Volume per atom of GaAuSeS (Cm) versus biaxial strain in the (001) plane: search for a target value

The volume per atom of GaAuSeS (Cm) should reach 21.29 Å³, within 0.01 Å³. The biaxial strain in the (001) plane needed for this is found by PBE+D3(BJ) calculations in VASP. Only the settings -1, -0.5, 0, +0.5 and +1 % are accessible to the calculations.

A first run at 0 % gives 21.37 Å³.

Because stretching a crystal usually gives it more volume, a value that is too high points to the next setting, -0.5 %. It gives 21.30 Å³.

The result meets the target of 21.29 Å³ within tolerance, so the search stops here, after two runs.